Which of 10 crystals of space group Cmmm has a degree of spin polarisation near the Fermi level of 61 %, within 2 %? We calculate the degree of spin polarisation near the Fermi level for one candidate at a time, with r2SCAN in VASP. Before these calculations we relax all structures with PBEsol. Each candidate comes with a known mean atomic mass, listed below.

```
candidate  mean atomic mass (u)
NbCrO4                    34.82
MnWO4                     50.46
NbCrS4                    45.52
VSeO                      48.64
NbCrTe4                  109.22
YCoNi4                    63.77
TaMnGa2                   93.83
Fe2NiPt                   91.37
NbCrSe4                   76.80
MoPbS4                    71.90
```

Among crystals of space group Cmmm, a higher mean atomic mass mostly goes with a lower degree of spin polarisation near the Fermi level, as earlier results show. This guides our next pick.

1. The first candidate is NbCrSe4. Its degree of spin polarisation near the Fermi level comes out as 53 %.
2. Too low. MoPbS4 has a lower mean atomic mass, 71.90 u. Its result is 24 %.
3. The rule of thumb fails for MoPbS4. Its value moves the wrong way. The mean atomic mass explains only part of the trend. The search continues. We need a higher value, so we move to a lower mean atomic mass. NbCrO4 has 34.82 u and gives 99 %.
4. The linear estimate gives a mean atomic mass of about 53.61 u. Of the crystals left, MnWO4 lies nearest, at 50.46 u. We get 61 %.

This is the crystal we are looking for, so the search ends.